Among 11 crystals that contain iron, one with a net spin moment per atom of 1.608 μB, within 0.060 μB, is sought. The net spin moment per atom is obtained with LDA in Quantum ESPRESSO 7.5, one candidate per run. All structures had previously been relaxed with PBE.

Earlier calculations give the density of states near the Fermi level for every candidate, as shown in the following table.

```
candidate  structure  DOS within 0.2 eV of the Fermi level (states/eV per atom)
FeMoB2        I4_1md                                                        0.5
FeCoPd          P3m1                                                        1.2
Cr3Fe3Ge2      P-6m2                                                        1.1
AlFeAsN         P3m1                                                        0.9
Fe5Pt2Ru        Cmmm                                                        1.5
AlFe       CsCl type                                                        1.1
Fe2Pd          P-3m1                                                        1.2
FeNiC2O6         R-3                                                        0.5
MnFeNi2       P4/mmm                                                        0.9
AlFePN          P3m1                                                        0.8
Sr2FeOsO6     P4/mmm                                                        0.5
```

The choice is guided by earlier results for crystals that contain iron: a larger net spin moment per atom is mostly found where the density of states near the Fermi level is higher.

The first candidate is Sr2FeOsO6, with a net spin moment per atom of 0.475 μB.

The result is too low, so the next candidate has a higher density of states near the Fermi level: Cr3Fe3Ge2, at 1.1 states/eV per atom. It gives 0.646 μB.

Below target. Next is Fe5Pt2Ru, chosen for its higher density of states near the Fermi level (1.5 states/eV per atom), with the result 1.569 μB.

With this result the target of 1.608 μB is met, and the search stops after three runs.